# A target density among crystals that contain tin

A density of 5.458 g/cm³, within 0.200 g/cm³, is wanted from one of 11 crystals that contain tin. Calculations with r2SCAN in GPAW test the candidates one after another. As a guide, here is the known mean atomic mass of every candidate.

| candidate | structure | mean atomic mass (u) |
|---|---|---|
| In2CdSnAs4 | I-42m | 95.1 |
| AgSn4 | Ccce | 116.5 |
| GeSn2Pb4C | P3m1 | 143.9 |
| AgAu2Sn3 | P-6m2 | 143.0 |
| Li2CdSn | P-6m2 | 61.2 |
| Au5Sn | F-43m | 183.9 |
| YSn2 | cubic Laves | 108.8 |
| CuAg2Sn | P-6m2 | 99.5 |
| Si2GeSnO8 | P1 | 31.3 |
| ScAuSn | half-Heusler | 120.2 |
| Sn2Pb3S5 | C2/m | 101.9 |

Earlier results for crystals that contain tin link the two properties: a higher mean atomic mass usually means a higher density. We use this to choose.

We start with Si2GeSnO8, which gives 3.132 g/cm³. The value is too low. Next comes Li2CdSn, whose mean atomic mass is higher, at 61.2 u. It gives 4.816 g/cm³. The result falls short of the target, so a higher mean atomic mass is needed. In2CdSnAs4 has 95.1 u and gives 5.578 g/cm³. In2CdSnAs4 gives 5.578 g/cm³, close enough to 5.458 g/cm³. The search ends after three runs.